We search 9 crystals with the half-Heusler structure that contain germanium for one whose maximum zone-centre phonon frequency without LO shift equals 236 cm⁻¹ within 3 cm⁻¹. Each candidate requires a calculation with PBE, carried out in CP2K.

For each candidate, the volume per atom has already been calculated. These values are collected in the following table.

```
candidate  volume per atom (Å³)
TiNiGe                   15.222
HfPtGe                   19.616
TiPtGe                   17.982
ScHgGe                   23.380
ScInGe                   25.351
ZrNiGe                   17.180
HfNiGe                   16.777
ZrPtGe                   20.004
ScTlGe                   26.367
```

Since earlier results for crystals with the half-Heusler structure that contain germanium show that a larger volume per atom mostly comes with a lower maximum zone-centre phonon frequency without LO shift, the candidates are chosen with this in mind.

1. We begin with HfPtGe, which gives 179 cm⁻¹.
2. Since the value lies below the target, TiNiGe follows, with its smaller volume per atom of 15.222 Å³. It yields 274 cm⁻¹.
3. A linear estimate from the last two results suggests a volume per atom of about 16.980 Å³. The closest remaining candidate is ZrNiGe, at 17.180 Å³, which yields 243 cm⁻¹.
4. According to a straight line through the last two points, the target lies at a volume per atom of about 17.622 Å³. The remaining candidate closest to this is TiPtGe (17.982 Å³), giving 237 cm⁻¹.

This crystal is therefore the one that was sought, and the search ends here.